# Searching crystals of space group P-43m for a wanted maximum zone-centre phonon frequency without LO shift

Among 13 crystals of space group P-43m, we are looking for one whose maximum zone-centre phonon frequency without LO shift is 273.67 cm⁻¹, to within 10.00 cm⁻¹. Each candidate is calculated in turn with PET-OMAD-S in UPET 0.3.1. The mean atomic mass of the candidates is already available and is listed here.

| candidate | mean atomic mass (u) |
|---|---|
| Al3InAs4 | 61.93 |
| Si7Sn | 39.41 |
| Al4Sb3P | 63.02 |
| Ta4Ge3C | 119.21 |
| SrLi3GaTe4 | 76.51 |
| Si7Ge | 33.65 |
| AlB3As4 | 44.89 |
| Al3InP4 | 39.96 |
| In4As3P | 89.38 |
| Al4As3P | 45.46 |
| AlGa3Bi4 | 134.01 |
| Ga4As3P | 66.83 |
| B4Sb3P | 54.94 |

Earlier results for crystals of space group P-43m show that those with a higher mean atomic mass mostly have a lower maximum zone-centre phonon frequency without LO shift. We use this to guide the choice among the candidates.

1. We begin with Ta4Ge3C, which gives 647.76 cm⁻¹.
2. The value lies above the target, so we turn to AlGa3Bi4, whose mean atomic mass of 134.01 u is higher. It comes out at 269.58 cm⁻¹.

This is the crystal that meets the target, found after two runs.